Finding the share of Ge replaced by Si that gives Fe2GeSn (P-6m2) a chosen formation energy

At which share of Ge replaced by Si does the formation energy of Fe2GeSn (P-6m2) reach -0.0915 eV/atom, within 0.0020 eV/atom? Calculations with PBEsol in GPAW 26.7.0 answer this. Runs are possible at 0, 33.3, 66.7 and 100 %, and not at any setting in between.

Starting at 66.7 %, the calculation gives -0.1353 eV/atom. This is too low. With only one run, the direction is not yet known, so a second run is made at 100 %. It gives -0.1368 eV/atom. That step was in the wrong direction. The next run is at 0 %, on the opposite side, and yields -0.0921 eV/atom. The result lies within the tolerance, and the search stops here.